Aim: among 11 crystals of space group P4/mmm, find one with a Debye temperature of 710.2 K, within 20.0 K. Candidates are calculated one by one with LDA in SIESTA.

Earlier calculations give the following volume per atom for the candidates.

```
candidate  volume per atom (Å³)
CdHgS2                    19.63
TaNbC2                    10.83
CaSnTe2                   30.89
Zr2CN                     12.10
YSc2GaN4                  11.51
BaSrH4                    17.77
Ba2ZrSnO6                 14.11
Ca2MgAsN                  18.36
TaNbGe2                   17.35
TaNbSi2                   16.27
NaLiBr2                   22.01
```

Among crystals of space group P4/mmm, those with a larger volume per atom have mostly had a lower Debye temperature in earlier results. The choice follows this trend.

1. Starting with BaSrH4, the Debye temperature comes out as 316.2 K.
2. Since the value is below the target, YSc2GaN4 follows, with its smaller volume per atom of 11.51 Å³. It gives 727.3 K.

This crystal meets the target within tolerance, found after two runs. End of search.